Screening crystals that contain rhodium for a target density

This section follows a search through 14 crystals that contain rhodium for a density of 4.3 g/cm³, with a tolerance of 0.2 g/cm³, where each candidate was calculated in turn with PBEsol in SIESTA 5.4.2. Known values of the mean atomic mass for all candidates are collected in the following table.

| candidate | structure | mean atomic mass (u) |
|---|---|---|
| CuRh2 | I4/mmm | 89.8 |
| Al6Cu2Rh | C2/m | 43.5 |
| Al3Rh | Cu3Au type | 46.0 |
| LiIn2Rh | Heusler | 84.9 |
| RhSn | NiAs type | 110.8 |
| NiRh | R-3m | 80.8 |
| YRh3B | Pm-3m | 81.7 |
| CdRh2O4 | spinel | 54.6 |
| RhMo | P4/mmm | 99.4 |
| AgRh | P4/mmm | 105.4 |
| NiPt2Rh | P3m1 | 137.9 |
| Ni2RhTe4 | C2/m | 104.4 |
| Co2RhRu | Cmmm | 80.5 |
| Rh3Sn2S2 | R-3m | 87.2 |

For crystals that contain rhodium, previous results indicate that the density is mostly higher when the mean atomic mass is higher, and the search made use of this. The first candidate is YRh3B, whose density comes out as 9.4 g/cm³. The value is too high, which points to a crystal with a lower mean atomic mass, and Al3Rh, whose mean atomic mass is 46.0 u, yields 5.3 g/cm³. Being too high, the result leads to Al6Cu2Rh, a candidate with a lower mean atomic mass of 43.5 u. Its calculation gives 4.4 g/cm³. The value is close enough to 4.3 g/cm³ to identify this crystal as the one sought, after three runs.